**Finding the biaxial strain in the (0001) plane that gives GaS (P6_3/mmc) a chosen volume per atom**

Calculations with LDA in CP2K 2026.2 determine the biaxial strain in the (0001) plane that brings the volume per atom of GaS (P6_3/mmc) to 21.9 Å³ within 0.1 Å³. Calculations can be run at 0, +1.5, +3 and +4.5 % and at no other settings.

Run 1 at 0 %: 20.7 Å³.

The result is too low, and stretching a crystal usually gives it more volume. The search therefore continues with +1.5 %, giving 21.1 Å³.

The last two runs, joined by a straight line, put the target near +4.5 %. At +4.5 %, the closest setting available: 21.9 Å³.

That matches 21.9 Å³ within tolerance, and the search stops here, after three runs.

Runs in chronological order:

| strain (%) | volume per atom (Å³) |
|---|---|
| 0 | 20.7 |
| 1.5 | 21.1 |
| 4.5 | 21.9 |